Looking through crystals that contain platinum for a given effective electron mass

Which of these 10 crystals that contain platinum has an effective electron mass of 0.458 mₑ, within 0.020 mₑ? The effective electron mass is calculated for one candidate at a time with r2SCAN+D3(BJ) in VASP.

Here is the band gap of each candidate, from earlier calculations.

```
candidate          band gap (eV)
Hf2PtS6 (C2/m)              1.38
Pt2Sn3S10 (C2/m)            1.56
PdPt3S8 (R-3m)              0.56
HfPtS4 (P3m1)               1.04
Zr2PtS6 (P-31m)             1.47
PtSnS4 (P2/m)               1.21
PtSn2Se2S4 (C2/m)           0.75
ZrPt2S6 (P-31m)             1.20
Pt3SnS8 (P-3m1)             1.02
PtSnS4 (P3m1)               1.16
```

Among crystals that contain platinum, a larger band gap has mostly gone with a larger effective electron mass in earlier results. That guides the choice here.

Candidate one is PtSnS4 (P2/m), which gives 0.499 mₑ. That is above the target. A crystal with a smaller band gap should help, so PtSnS4 (P3m1) (1.16 eV) is next, giving 0.532 mₑ. The rule of thumb fails for PtSnS4 (P3m1), whose result moved away from the target. The band gap is clearly not the whole story. Since the result is too high, we turn to HfPtS4, which has a smaller band gap (1.04 eV). It gives 0.594 mₑ. The result for HfPtS4 moved away from the target, against the rule of thumb. So the band gap is not all that counts. Since the result is too high, we turn to Pt3SnS8, which has a smaller band gap (1.02 eV). It gives 0.449 mₑ. This is the crystal we were looking for, so the search stops here.